We run FLEUR MaX-R8.1 with PBE on Mg2ZnO3 (P-3m1) and change the biaxial strain in the (0001) plane until the minimum direct gap lands on 3.349 eV, within 0.008 eV. We take the crystal structures as relaxed beforehand with PBEsol, and compute everything here on top of them. The runs are limited to -2.4, -1.6, -0.8 and 0 %, and nothing in between.

Running first at 0 %, we get 3.239 eV.

Starting at an end of the range, we get a value that is too low. That leaves one direction to search in. −0.8 % comes next and gives 3.295 eV.

We take a linear estimate through the last two runs: about −1.57 %. The nearest available setting, −1.6 %, gives 3.346 eV.

We are within the tolerance now, so we can stop. In total it takes three runs.

Below, the runs appear in the order we made them, each one as described above.

```
strain (%)  minimum direct gap (eV)
0                             3.239
−0.8                          3.295
−1.6                          3.346
```